My aim was to find the strain along [001] under uniaxial stress for which the maximum zone-centre phonon frequency without LO shift of SiO2 (P4_2/mnm) comes to 965.4 cm⁻¹ with an accuracy of 0.6 cm⁻¹. I did this with r2SCAN+D4 in the unnamed code. My calculations are limited to the settings -1, 0, +1 and +2 %.

I started at +1 % and got 961.2 cm⁻¹. The first result was too low. To see which direction would bring it up, I also calculated at 0 % and got 963.9 cm⁻¹. The straight line through the two most recent points meets the target at about −0.6 %, so I chose −1 % as the nearest possible setting. This gave 966.8 cm⁻¹. Neither −1 % nor 0 % gives a result within the tolerance of the target, although the target of 965.4 cm⁻¹ lies between their results and the two settings are neighbours. The best I could get was 966.8 cm⁻¹ with −1 %. A straight line between the two results reaches the target at roughly −0.5 %.

Here are all the runs described above, in the order in which I carried them out.

\begin{tabular}{lr}
\hline
strain (\%) & max. phonon at Γ, no LO shift (cm⁻¹) \\
\hline
1 & 961.2 \\
0 & 963.9 \\
-1 & 966.8 \\
\hline
\end{tabular}